The aim here is to find the pressure at which ScAl3 (Cu3Au type) attains a density of 3.213 g/cm³, to within 0.010 g/cm³. The answer comes from calculations with r2SCAN, run in the unnamed code. Calculations are available only at the following settings: 0, 2.5, 5 and 10 GPa.

The search begins at 0 GPa, where the result is 3.064 g/cm³. It is well established that pressure raises the density. As the current result was too low, the setting 2.5 GPa was the sensible next choice, and it returned 3.142 g/cm³. A linear estimate from the two most recent results points to roughly 4.8 GPa. The closest setting that can be used is 5 GPa, and it yields 3.216 g/cm³. The result falls within the tolerance, which concludes the search.